# The share of B replaced by Al at which InBAs2 (R3m) reaches a target lattice parameter a

At which share of B replaced by Al does the lattice parameter a of InBAs2 (R3m) come to 6.9135 Å? We accept results within 0.0300 Å. The calculations use LDA in GPAW. The runs are limited to 0, 33.3, 66.7 and 100 %.

The first result, at 0 %, is 6.5228 Å.

The search started at one end of the range, and the result was too low. That leaves only the settings on one side. I chose 66.7 % for the next run. The result was 6.9313 Å.

This is within the tolerance of the target, so the search ends.